# C (R-3m) and the pressure needed for a target change in volume per atom

This search asks which pressure gives C (R-3m) a change in volume per atom of -2.4 %, to within 0.2 %. Each step is a rev-vdW-DF2 calculation in Quantum ESPRESSO 7.5. Only the settings 1, 2, 3 and 4 GPa are available for calculation.

Starting at 4 GPa, we get -7.1 %.

The search starts at an extreme setting, and the value there is too low. That leaves only one direction to go. Setting 2 GPa comes next and yields -4.2 %.

Drawing a straight line through the two latest points puts the target near 0.8 GPa. At 1 GPa, the nearest setting we can use, the value is -2.4 %.

This result lies close enough to the target of -2.4 %, and the search ends after three runs.

Here are all the runs, in the order they were made.

```
pressure (GPa),change in volume (%)
4,-7.1
2,-4.2
1,-2.4
```